### Picking one of the crystals of space group P2/m by its density

Among 12 crystals of space group P2/m, we looked for one with a density of 3.9 g/cm³, within 0.2 g/cm³. The density was calculated with r2SCAN+rVV10 in the unnamed plane-wave code, candidate by candidate. We already had the mean atomic mass of all candidates. Here it is.

| candidate | mean atomic mass (u) |
|---|---|
| Sc2PBrCl2 | 45.3 |
| Bi4Te4SeS | 145.7 |
| As4Te4SeS | 92.1 |
| PtWSe4 | 115.8 |
| Sb4Te4SeS | 110.8 |
| ZrSnS4 | 56.4 |
| TaPtSe4 | 115.3 |
| GeSnI2Br2 | 100.8 |
| HfPdTe4 | 132.6 |
| TiSnS4 | 49.1 |
| PtWTe4 | 148.2 |
| ZrPdS4 | 54.3 |

For crystals of space group P2/m, earlier data linked mean atomic mass and density. A higher mean atomic mass mostly came with a higher density. That guided which candidate we tried.

We started with Sc2PBrCl2. It gave 2.6 g/cm³.

That was too low. So a crystal with a higher mean atomic mass came next: ZrSnS4, with 56.4 u. It gave 4.0 g/cm³.

This crystal met the target of 3.9 g/cm³. The search ended.